The task is to find the biaxial strain in the (0001) plane at which TaW2MoN4 (P-3m1) has a mean nearest-neighbour distance of 2.1607 Å, to within 0.0007 Å. The calculations use PBEsol in VASP. Only the following settings are available for runs: -2.4, -1.6, -0.8 and 0 %.

A first calculation at 0 % yields 2.1756 Å. Because stretching a crystal usually moves its atoms apart, a result that is too high points toward -1.6 %. Running at -1.6 %, we obtain 2.1659 Å.

Drawing a straight line through the last two results, we expect the target near -2.46 %. We run at -2.4 %, the closest setting available, and obtain 2.1609 Å. That is within the tolerance, and the search is complete.

The following table gathers each run mentioned above, arranged in the order in which it was made.

```
strain (%)  mean nearest-neighbour distance (Å)
0                                        2.1756
-1.6                                     2.1659
-2.4                                     2.1609
```